The mean nearest-neighbour distance of Ti3CoPd2Ge3 (Amm2) should come to 2.4765 Å, within 0.0010 Å. Calculations in UPET with PET-MAD-S 1.6 show at which strain along [001] under uniaxial stress this happens. Runs are possible only at -2, -1, 0, +1 and +2 %.

A run at 0 % opens the search with 2.4723 Å.

The value so far is too low. Since stretching a crystal usually moves its atoms apart, the next run uses +1 %. It gives 2.4766 Å.

The result is close enough to the target of 2.4765 Å. The search stops here.

Interpolation between the runs gives about +0.98 % for exactly 2.4765 Å.